Which of these 10 crystals that contain titanium has an effective electron mass of 0.683 mₑ, within 0.100 mₑ? To find out, we calculate the effective electron mass candidate by candidate, with rSCAN in VASP 6.6.1. The crystal structures used here had been relaxed beforehand with PBE. For reference, we list the band gap of each candidate. These values come from earlier calculations.

| candidate | band gap (eV) |
|---|---|
| LaTi2TaO8 (I-4m2) | 2.907 |
| BaSr2Ti2SnO9 (P3m1) | 2.784 |
| Mg2ZrTiO6 (Amm2) | 3.520 |
| ZrHf2TiO8 (Pmm2) | 2.665 |
| Ba3HfTi2O9 (Amm2) | 2.629 |
| ZrTiS4 (P-4m2) | 0.493 |
| TiSiO4 (P6_3mc) | 4.395 |
| ZrTi3O8 (P-4m2) | 2.408 |
| TiO2 (P3_121) | 3.773 |
| TiSiO4 (F-43m) | 4.404 |

Earlier results for crystals that contain titanium show that those with a larger band gap mostly have a larger effective electron mass. We use this to guide the choice of candidates.

1. Our starting candidate is ZrHf2TiO8. Its effective electron mass turns out to be 1.419 mₑ.
2. We are above the target, and a crystal with a smaller band gap comes next: Ba3HfTi2O9, at 2.629 eV. Its result is 0.938 mₑ.
3. This is too high, so we turn to a crystal with a smaller band gap: ZrTi3O8, whose band gap is 2.408 eV. It gives 0.741 mₑ.

This is close enough to the target, so we have found the crystal in question.